What strain along [010] under uniaxial stress gives AlIn2Se3 (P1) the volume per atom we want?

We want the strain along [010] under uniaxial stress at which AlIn2Se3 (P1) has a volume per atom of 28.913 Å³, to within 0.030 Å³, and we find it with HSE06+D3 calculations in VASP 6.6.1. Results can be obtained for 0, +1.2, +2.4 and +3.6 % and nothing in between.

To begin with, a run at +1.2 % gives 28.570 Å³.

The value so far is too low. Since stretching a crystal usually gives it more volume, the next setting to try is +3.6 %, which gives 28.914 Å³.

That is close enough, and the search ends.